Finding the biaxial strain in the (001) plane that gives GaCuSe2 (I-42d) its wanted volume per atom

Calculations with PBE in GPAW tell us at which biaxial strain in the (001) plane the volume per atom of GaCuSe2 (I-42d) equals 23.01 Å³ within 0.03 Å³. The available runs use 0, +1, +2 and +3 %, and nothing lies in between.

At 0 %, the first calculation yields 22.82 Å³.

The current result is too low. Since stretching a crystal usually gives it more volume, the next run moves to +1 %, which gives 23.02 Å³. With this value inside the tolerance, no further run is needed.